### Matching a prescribed minimum direct gap within a set of crystals that contain bismuth

Aim: a crystal among 15 crystals that contain bismuth with a minimum direct gap of 1.97 eV, within 0.07 eV. Method: rev-vdW-DF2 in VASP, one candidate at a time. For each candidate the volume per atom is available from earlier calculations and is listed here.

```
candidate    structure  volume per atom (Å³)
SnBiSbTe4         C2/m                  33.4
NaBiS2            R-3m                  23.8
Sr2TaBiO6         Pmm2                  16.8
GeBi2Se4           R3m                  27.3
Sc2BiSbTe6          Pm                  31.5
BiCl              C2/m                  31.3
BiAs3Te4Se2        R3m                  27.8
AuBiNF            P3m1                  18.6
Ca2TaBiO6         Pmm2                  16.5
GeBi3SbTe7        P3m1                  32.9
Bi2TeS2         I4_1md                  31.7
Bi2TeSeS          C2/m                  29.9
Mg3Bi2S2Cl8       C2/m                  24.5
Bi4Te5Se          R-3m                  33.8
PbBi2Te4          R-3m                  34.7
```

I guide the choice by a trend seen in earlier results for crystals that contain bismuth: those with a larger volume per atom mostly have a smaller minimum direct gap. My first calculation is for BiAs3Te4Se2. It gives 0.18 eV. Since the result falls short of the target, I choose Ca2TaBiO6, with a smaller volume per atom of 16.5 Å³. It yields 2.03 eV. The result is close enough to 1.97 eV, so this crystal is my answer.